Biaxial strain in the (001) plane and the minimum direct gap of Mg3BN3 (P4/mmm)

Task: find the biaxial strain in the (001) plane at which Mg3BN3 (P4/mmm) has a minimum direct gap of 1.46 eV (tolerance 0.02 eV). Method: HSE06, in VASP. The admissible settings are -2, -1, 0, +1 and +2 %, and no others.

At 0 %, the first run gives 1.56 eV. The result exceeds the target. To find the direction, a second run is made at −1 %, giving 1.66 eV. By a straight line through the last two points, the target lies at about +1.0 %. Next run at +1 %, the nearest possible setting, gives 1.46 eV. This is within the tolerance, and the search ends.